This search looked for a transverse speed of sound of 3.48 km/s, within 0.05 km/s, among 9 crystals of space group Pm-3m. The transverse speed of sound was computed candidate by candidate with PBEsol in VASP 6.6.1. For all candidates, the mean atomic mass was known beforehand:

| candidate | mean atomic mass (u) |
|---|---|
| K3TeF | 53 |
| CsLi3F4 | 29 |
| Mg3CdO4 | 31 |
| SrPb3Se4 | 128 |
| Li8TeS3 | 23 |
| Ba3SrF8 | 54 |
| La4SeS3 | 91 |
| Na8Se3O | 36 |
| Ba3GeS4 | 77 |

For crystals of space group Pm-3m, earlier results indicated that the transverse speed of sound was mostly lower when the mean atomic mass was higher. Candidates were picked on that basis.

The first calculation, for Ba3GeS4, returned 2.45 km/s. Since the value fell short of the target, CsLi3F4 was chosen for its lower mean atomic mass of 29 u. Its result was 2.47 km/s. Below target, so the search moved to a lower mean atomic mass: Li8TeS3 (23 u) gave 3.49 km/s. With this result inside the tolerance, the crystal was identified and no further candidates were examined. The search used three runs.